### A search among crystals of space group P2/m for a given minimum direct gap

The target is a minimum direct gap of 0.49 eV, within 0.07 eV. There are 8 crystals of space group P2/m to choose from. Each is calculated in turn with r2SCAN in GPAW 26.7.0.

The following table lists the candidates with their mean atomic mass, known beforehand.

```
candidate  mean atomic mass (u)
ScAl2InN4                    34
Cu7AuO4                      59
SiGe3O8                      31
Cd8SeS7                      75
TiSi3O8                      22
SiSn3O8                      43
HfGe3O8                      44
YSc2InN4                     44
```

Earlier results for crystals of space group P2/m show a trend. Those with a higher mean atomic mass mostly have a smaller minimum direct gap. We use this to guide the choice.

The first candidate is HfGe3O8. Its minimum direct gap comes out at 2.20 eV. The value exceeds the target. Cd8SeS7, whose mean atomic mass is higher at 75 u, is calculated next. It gives 0.46 eV. This crystal meets the target. The search took two runs.